Finding the biaxial strain in its plane that gives SnSe (single layer) a prescribed electron affinity

Calculations with PW91 in PySCF are used to determine the biaxial strain in its plane at which the electron affinity of SnSe (single layer) equals 3.649 eV, within 0.009 eV. Before the values were computed, the structures were relaxed with PBE. The settings at which a calculation may be performed are restricted to -0.75, 0, +0.75 and +1.5 %.

At +0.75 %, the calculation yields 3.705 eV. A value above the target is obtained, and a second point is needed to see the trend. At 0 %, the result is 3.666 eV. As the previous step was correct in direction but short of the target, the next run is made at -0.75 %, giving 3.623 eV. The search is ended without success. Although 3.649 eV is bracketed by the results for -0.75 % and 0 %, both lie outside the tolerance. The best available setting is 0 %, with 3.666 eV, while interpolation suggests that the target would be reached at about -0.30 %.